At what thickness of a film with (11-20) faces does the ionisation energy of AlAs (wurtzite) reach 5.898 eV, within 0.010 eV? Calculations with HSE06@PBE in GPAW are used to answer this. The structures used here had been relaxed with r2SCAN in a previous step. Calculations are available only at 6, 10, 14 and 18 Å.

A first calculation at 10 Å gives 5.846 eV.

This lies below the target, and the direction is not yet known. The second run, at 6 Å, gives 5.899 eV.

The target value 5.898 eV is reached within the tolerance, which ends the search.